To find out which strain along [0001] under uniaxial stress gives ZrSi3GeSnN8 (R3m) a minimum direct gap of 1.40 eV, within 0.02 eV, we carry out a series of r2SCAN calculations in GPAW. Calculations are available only at the following settings: -1.2, 0, +1.2 and +2.4 %.

A first calculation at -1.2 % yields 1.51 eV.
Starting at the limit of the range, the first run gave too high a value. The remaining settings all lie on one side of it. Of these, +1.2 % comes next. Its run gives 1.29 eV.
The last two runs, joined by a straight line, suggest about 0.0 %. We therefore try 0 %, the nearest available setting, which gives 1.41 eV.
This is close enough to 1.40 eV to end the search, which took three runs in total.